### InP (zinc blende): setting the density by changing the share of P replaced by As

This search looks for the share of P replaced by As at which the density of InP (zinc blende) comes to 5.12 g/cm³, within 0.04 g/cm³. Each run uses PBE in VASP 6.6.1. Only the values 0, 25, 50, 75 and 100 % can be sampled in the calculations.

A first run at 100 % yields 5.31 g/cm³. Run one used the outermost setting, and the value came out too high. The remaining settings are all on one side. The search moved to 75 %. This run gave 5.15 g/cm³. This meets the target of 5.12 g/cm³ within the tolerance. The search ends.